### Worked example: finding the pressure at which NiSi2 (fluorite) reaches a chosen density

Let us find the pressure at which NiSi2 (fluorite) reaches a density of 4.98 g/cm³, to within 0.02 g/cm³. We try settings one at a time, calculating each with CP2K 2026.2 at the PBE level. Keep in mind that results can be obtained for 0, 4, 8, 12 and 16 GPa only, so those are the settings we can check.

At 0 GPa, the first calculation gives 4.74 g/cm³. The current value is too low, and pressure raises the density. Both together point to 4 GPa as the next setting. Running it gives 4.86 g/cm³. A straight line through the last two runs reaches the target at about 8.0 GPa. The nearest available setting is 8 GPa, and it gives 4.98 g/cm³. That is close enough to the target of 4.98 g/cm³, and we can stop.